We screen 11 crystals of the CsCl type for a maximum zone-centre phonon frequency without LO shift of 85.3 cm⁻¹, allowing 20.0 cm⁻¹, with sequential PBEsol calculations in GPAW. Earlier calculations give the following values of volume per atom for the candidates.

```
candidate  volume per atom (Å³)
AlCo                      11.33
CuRh                      12.70
MnRu                      12.89
MnCo                      11.17
TlCl                      26.54
CuPd                      13.08
LiPt                      12.53
NbPt                      16.54
TiCo                      12.76
LaBe                      22.42
BeCo                       8.55
```

The choice of candidates follows a trend seen in earlier results for crystals of the CsCl type. In these, a larger volume per atom usually comes with a lower maximum zone-centre phonon frequency without LO shift. The search begins with CuRh, which yields 244.2 cm⁻¹. A larger volume per atom should lower the result, so we calculate NbPt, with 16.54 Å³, and find 37.7 cm⁻¹. This is too low, so we turn to a crystal with a smaller volume per atom: CuPd, with a volume per atom of 13.08 Å³, gives 222.0 cm⁻¹. The search does not yield a crystal. By the guiding rule and the computed results, a suitable crystal has a volume per atom above 13.08 Å³ and below 16.54 Å³. None of the candidates left untried meets this condition. The nearest value among the results belongs to NbPt and amounts to 37.7 cm⁻¹.